**Finding the pressure at which Al2GaInN4 (P-6m2) has a given change in volume per atom**

Exercise: at which pressure does the change in volume per atom of Al2GaInN4 (P-6m2) reach -2.1 %, within 0.1 %? We answer this with calculations using r2SCAN+D3(BJ)-ATM+SOC in the unnamed code. The allowed settings are 2, 4, 6 and 8 GPa. We cannot run a calculation at any other setting.

First, a run at 8 GPa. This gives -3.9 %. The first run used a setting at one end of the range, and its value is too low. Only settings on one side remain. The next run uses 6 GPa. It gives -3.1 %.

A straight line through the last two runs reaches the target at about 3.5 GPa. The nearest setting available is 4 GPa. It gives -2.1 %. That is within the tolerance, and no further run is needed.